Among 10 crystals that contain zinc, we seek one with a formation energy of −1.88 eV/atom within 0.09 eV/atom. The formation energy is calculated for one candidate at a time with PBE+U in VASP.

For every candidate, the mean atomic mass is available beforehand and is summarized in the table.

```
candidate               mean atomic mass (u)
V2Zn2FeO8 (Cmce)                        32.0
Gd3Zn4Ge4 (Immm)                        93.1
K4ZnFe3F12 (Amm2)                       30.9
Mn3Zn2O8 (C2/m)                         32.6
Gd2Zn2Cu5 (R-3m)                        84.8
MgZnCrO4 (P4_322)                       29.4
K3Zn2CoF9 (C2/m)                        31.9
Mn2Zn2Ga2O7 (P6_3/mmc)                  37.9
ZnCoRhO4 (P4_122)                       41.6
Li3ZnNi4O8 (R-3m)                       28.1
```

For crystals that contain zinc, prior data suggest that the mean atomic mass and the formation energy rise together: a higher mean atomic mass mostly coincides with a higher formation energy. This relation is used to guide the search.

We begin with MgZnCrO4, for which the formation energy comes out as −2.23 eV/atom.

The value lies below the target. The next candidate, Mn2Zn2Ga2O7, has a higher mean atomic mass of 37.9 u and gives −1.96 eV/atom.

This crystal is therefore the one sought, and the search ends after two runs.